We look for the biaxial strain in the (0001) plane at which Mn3Co3S8 (R-3m) has a volume per atom of 15.26 Å³, within 0.04 Å³. The runs use PBE in VASP 6.6.1. The available settings are -1.2, 0, +1.2 and +2.4 %. No other settings can be run.

We start at 0 %. The result is 15.50 Å³. The current value is too high, and stretching a crystal usually gives it more volume. We therefore try -1.2 % and get 15.27 Å³. The value is close enough. The search ends after two runs.